Volume per atom of ZnS (zinc blende) as a function of strain along [111] under uniaxial stress

The aim is to find the strain along [111] under uniaxial stress at which the volume per atom of ZnS (zinc blende) reaches 19.68 Å³, within 0.02 Å³. This is determined with PET-MAD-S 1.6 calculations in UPET. Runs are available at -2, -1, 0, +1 and +2 % and at no intermediate or further settings.

The first calculation is done at 0 % and gives 19.58 Å³.

The result so far is too low. Since stretching a crystal usually gives it more volume, the next run used +1 %, which gave 19.68 Å³. This meets the target within the tolerance. The search stops here, with two runs made in total.